Finding the right biaxial strain in the (001) plane for a chosen volume per atom in NbVO4 (Cmmm)

For NbVO4 (Cmmm), the aim is a volume per atom of 11.777 Å³, within 0.020 Å³. The question is what biaxial strain in the (001) plane gets there, and MACE-MPA-0 calculations in MACE answer it. The search is confined to 0, +1, +2 and +3 %, as these are the only settings at which runs can be made.

Starting at 0 %, the calculation gives 11.639 Å³.

It is well established that stretching a crystal usually gives it more volume. Given that the current value is too low, +2 % is the natural next choice, and it yields 11.937 Å³.

The last two points, joined by a straight line, suggest about +0.9 %. Taking the nearest setting, +1 %, the result is 11.785 Å³.

Close enough: the search is complete.